## Which biaxial strain in the (100) plane gives Ti5Mo2C3N4 (Imm2) the wanted in-plane stress

Calculations with PET-OMAD-S in UPET determine at which biaxial strain in the (100) plane the in-plane stress of Ti5Mo2C3N4 (Imm2) reaches -9.320 GPa, to within 2.000 GPa. The accessible settings are limited to -3, -1.5, +1.5 and +3 %.

A first calculation at -3 % returns -18.459 GPa.

So far the result is too low. Because more stretching needs more tensile stress, the search moves to -1.5 %. The result there is -8.706 GPa. The value falls within the tolerance, and no further runs are needed.